Goal: a lattice parameter a of 4.793 Å ± 0.004 Å for CrNiO3 (R3c), by varying the pressure. Calculations: PBEsol, VASP. The available settings are 0, 3, 6, 9 and 12 GPa, and no others.

First, at 0 GPa, the result is 4.849 Å.

So far the value is too high, and pressure usually shortens the lattice parameters. This points to 6 GPa, giving 4.812 Å.

The last two runs, joined by a straight line, point to about 9.1 GPa. At 9 GPa, the closest available, the result is 4.795 Å.

The result is close enough to 4.793 Å, so the search is complete after three runs.